Target: a minimum direct gap of 1.200 eV for ZnSe (P6_3mc), within 0.004 eV. Setting varied: strain along [11-20] under uniaxial stress. Each run is calculated with PBEsol in Quantum ESPRESSO. Calculations can be performed at -2.4, -1.6, -0.8 and 0 % only.

Starting at 0 %, the run returns 1.252 eV.

With the first run at an end of the range and its value too high, only one direction is left to explore. The workflow continues with −1.6 %: 1.199 eV.

That lies within the tolerance, which ends the search.

Between the runs, interpolation gives about −1.570 % for exactly 1.200 eV.